Below, the strain along [001] under uniaxial stress is varied for RuO2 (rutile) until its product of resistivity and mean free path lies within 0.030 ×10⁻¹⁶ Ω m² of 11.997 ×10⁻¹⁶ Ω m². The calculations were done in the unnamed plane-wave code with PBEsol. Results can be looked up for the settings -1, -0.5, 0, +0.5 and +1 %, but not for any intermediate setting.

We start at −1 %, which gives 11.414 ×10⁻¹⁶ Ω m². With the first run at the edge of the range and its value too low, there is just one direction left. We continue with −0.5 % and obtain 11.529 ×10⁻¹⁶ Ω m². From a linear estimate based on the last two runs, the target should lie at about +1.53 %. Running at +1 %, the closest available setting, gives 12.009 ×10⁻¹⁶ Ω m². This is within the tolerance, so the search stops here.

Here are all the runs from this section, in the order they were made.

```
strain (%)	resistivity × mean free path (×10⁻¹⁶ Ω m²)
-1	11.414
-0.5	11.529
1	12.009
```